The question is which of 15 films that contain chromium has a net spin moment per atom of 0.81 μB, within 0.05 μB. The net spin moment per atom is calculated with PBEsol in Quantum ESPRESSO, one candidate at a time. Earlier calculations provide the mean nearest-neighbour distance of all candidates, as summarized below.

```
candidate	crystal structure	film	mean nearest-neighbour distance (Å)
NaCrSe2(11-20)	R-3m	5.6 Å	2.5594
CsCrCl3(100)	C2/m	6.2 Å	2.5873
CrAl2FeGe2(001)	P-4m2	17.2 Å	2.5108
CrPbO4(010)	Cmmm	13.4 Å	1.9482
CrRu2Si(110)	Heusler	8.3 Å	2.4750
TaCrO4(100)	Cmmm	9.7 Å	1.9086
ZrCrN2(110)	P4/mmm	4.4 Å	2.0412
Zr2Ti2CrN5(010)	Immm	6.5 Å	2.1102
TiCrO4(100)	Cmmm	12.7 Å	1.8323
VCrO4(110)	Cmcm	13.8 Å	1.7358
CrFeNiCu(110)	P4mm	3.4 Å	2.3420
CrTe(11-20)	NiAs type	6.1 Å	2.6953
Cr2SbTe(11-20)	P-6m2	4.0 Å	2.6616
Nb2CrCN2(001)	Immm	9.2 Å	2.0672
Cr3S4(001)	C2/m	5.2 Å	2.1710
```

The choice is guided by earlier results for films that contain chromium: in these, a larger mean nearest-neighbour distance mostly comes with a larger net spin moment per atom.

ZrCrN2(110) comes first and gives 0.62 μB. The value is too low, which points to a larger mean nearest-neighbour distance. The next candidate, Cr3S4(001) at 2.1710 Å, gives 0.21 μB. With Cr3S4(001), the result moved the wrong way, a sign that the mean nearest-neighbour distance does not determine everything. The search proceeds nonetheless. With the result below the target, the search moves to a larger mean nearest-neighbour distance and takes CsCrCl3(100) (2.5873 Å), which gives 0.80 μB. With this result the crystal sought is found, and no further candidates are examined.